The uniaxial stress of Ti4Si3Ge (P2/m) should come to −0.9 GPa (tolerance 0.2 GPa). The strain along [100] under uniaxial stress is varied, and each setting is calculated with PBE in GPAW 26.7.0. Runs can be done only at -1.5, -0.75, +0.75 and +1.5 %.

Beginning with −1.5 %, the value comes out at −1.6 GPa.

So far the value is too low. Known from physics: more stretching needs more tensile stress. Next run uses +0.75 % and gives 0.8 GPa.

A straight line through the last two runs reaches the target at about −0.84 %. The nearest available setting is −0.75 %, which gives −0.8 GPa.

This meets the target of −0.9 GPa. Search ends.

For reference, here is the full list of runs so far, oldest first.

| strain (%) | uniaxial stress (GPa) |
|---|---|
| −1.5 | −1.6 |
| 0.75 | 0.8 |
| −0.75 | −0.8 |